Among 13 films with (100) faces, I want one whose work function is 4.83 eV, within 0.05 eV. I run PBE in GPAW, one candidate after another. From previous calculations, the candidates have the following mean nearest-neighbour distances:

| candidate | crystal structure | film | mean nearest-neighbour distance (Å) |
|---|---|---|---|
| W2MoSi6(100) | C2/m | 7.9 Å | 2.5566 |
| InBi(100) | P4/nmm | 5.0 Å | 3.2233 |
| PdPtSi2(100) | Pmn2_1 | 5.3 Å | 2.4064 |
| LiIn4Cu(100) | I422 | 13.5 Å | 2.7760 |
| TaWSi2Ge2(100) | C2/m | 12.3 Å | 2.6433 |
| RuTe2(100) | Pnnm | 13.4 Å | 2.5976 |
| MnP(100) | Pnma | 5.2 Å | 2.3103 |
| TiMoSi2Ge2(100) | C2 | 4.2 Å | 2.5654 |
| LaRhGe3(100) | I4mm | 8.9 Å | 2.5989 |
| GaSn(100) | I-4m2 | 16.6 Å | 2.9317 |
| BaAl2Pb2(100) | – | 9 Å, Pb at the surface | 2.9146 |
| Na4PdPtAs4(100) | C2/m | 6.8 Å | 2.7120 |
| Mn2Al5(100) | P4/mbm | 8.8 Å | 2.5895 |

For films with (100) faces, I know from earlier results that the work function is mostly smaller when the mean nearest-neighbour distance is larger. I pick candidates accordingly. BaAl2Pb2(100) comes first. It gives 3.43 eV. Too low a result was obtained, and the next candidate, PdPtSi2(100), was picked for its smaller mean nearest-neighbour distance of 2.4064 Å. Its result is 4.69 eV. A linear estimate gives a mean nearest-neighbour distance of about 2.3499 Å. Among the remaining candidates, MnP(100) is closest with 2.3103 Å. It gives 4.83 eV. So this is the one, and I stop here.